Finding the pressure that gives TiNbSiC (P4/mmm) the right mean nearest-neighbour distance

The aim here is to find the pressure at which the mean nearest-neighbour distance of TiNbSiC (P4/mmm) reaches 2.3544 Å, within 0.0009 Å. Calculations with PBE in GPAW 26.7.0 provide the answer. Runs are available at 0, 1.5, 3 and 4.5 GPa and at no other settings.

Starting at 0 GPa, the calculation returns 2.3661 Å.

So far the result is too high. Physics offers a guide here: pressure usually brings the atoms closer together. Following that hint, the next run uses 3 GPa and yields 2.3540 Å.

This result is close enough to the target of 2.3544 Å, and the search stops.